The search covers 11 crystals that contain gallium and seeks a mean nearest-neighbour distance of 2.39 Å, within 0.03 Å. The mean nearest-neighbour distance of each candidate is calculated separately with MACE-MPA-0 in MACE.

Each candidate's mean atomic mass is known in advance and appears in the following table.

| candidate | structure | mean atomic mass (u) |
|---|---|---|
| GaInAs2 | Pmn2_1 | 83.6 |
| Al3Ga2As3P2 | Cm | 50.7 |
| GaSb | zinc blende | 95.7 |
| GaIn2N3 | I-4m2 | 56.9 |
| MnGa2O4 | spinel | 36.9 |
| AlGaIn2Sb4 | Pm | 101.7 |
| Ga5As2P2N | R3m | 57.4 |
| Y3GaN4 | Pm-3m | 49.1 |
| GaPbBO4 | Pnma | 50.2 |
| ZrGa2 | Cmmm | 76.9 |
| Al2GaInN4 | Pm | 36.8 |

The choice of candidates is guided by earlier results for crystals that contain gallium, in which a higher mean atomic mass mostly coincides with a larger mean nearest-neighbour distance.

1. For GaInAs2, the first candidate, the calculation gives 2.53 Å.
2. The result lies above the target. The search therefore moves to ZrGa2, whose mean atomic mass is lower at 76.9 u, and obtains 2.80 Å.
3. The result for ZrGa2 moved away from the target, against the rule of thumb, so the mean atomic mass does not account for everything. The search continues. Because the result is too high, Al3Ga2As3P2 is calculated next. Its mean atomic mass of 50.7 u is lower, and it yields 2.41 Å.

The crystal therefore meets the requirement, and no further candidate is examined.